Finding the isotropic strain that sets the volume per atom of Al2Cu (I4/mcm)

Target: a volume per atom of 17.1 Å³ for Al2Cu (I4/mcm), within 0.2 Å³. Setting: isotropic strain. Method: PBE in the unnamed plane-wave code. Calculations are available only at -3.49, 0, +4.43 and +5.84 %.

A first run at 0 % yields 14.9 Å³.
So far the value is too low. The next setting is +4.43 %, chosen because a stretched lattice has more volume per atom. It gives 17.0 Å³.
It matches the target of 17.1 Å³ within the tolerance. No further runs are needed.